# Selecting from crystals of space group I4mm by elastic constant C11

Among 11 crystals of space group I4mm, the search looks for an elastic constant C11 of 78 GPa, within 8 GPa. Each candidate is calculated in turn with MACE-MPA-0 in MACE.

For each candidate, the volume per atom from earlier calculations is as follows.

| candidate | volume per atom (Å³) |
|---|---|
| CoPtRuSi6 | 14.726 |
| ScGaInSb3 | 27.503 |
| BaPdSiGe2 | 21.670 |
| CeCo2SiGe | 15.799 |
| ZrHfCrN3 | 11.115 |
| CeGaNi2As | 16.743 |
| CoNiRuSi6 | 13.819 |
| CoNiMo | 12.503 |
| SrGdCuO4 | 12.794 |
| MnFeCo | 11.190 |
| In2Ni3Au | 16.431 |

Earlier results show a pattern for crystals of space group I4mm. Those with a larger volume per atom mostly have a lower elastic constant C11, which guides the next pick.

Calculated first, BaPdSiGe2 has an elastic constant C11 of 107 GPa.

Above the target. A larger volume per atom is tried with ScGaInSb3 (27.503 Å³), which gives 73 GPa.

With this result the search is complete: this crystal meets 78 GPa.